**The strain along [0001] under uniaxial stress at which GaInCu2O4 (P-6m2) reaches a target band gap**

At which strain along [0001] under uniaxial stress does the band gap of GaInCu2O4 (P-6m2) come to 0.29 eV, within 0.01 eV? Calculations with PBE in the unnamed plane-wave code are used to answer this. Calculations are available only at the following settings: -0.75, 0, +0.75 and +1.5 %.

The first setting tried is 0 %, and the value there is 0.32 eV. Too high so far. To find out which way to move, a second run is made at -0.75 %, and it yields 0.36 eV. A straight line through the last two runs reaches the target at about +0.56 %. The nearest available setting is +0.75 %, which gives 0.29 eV. This value is acceptable, being within the tolerance, and the search concludes with three runs in all.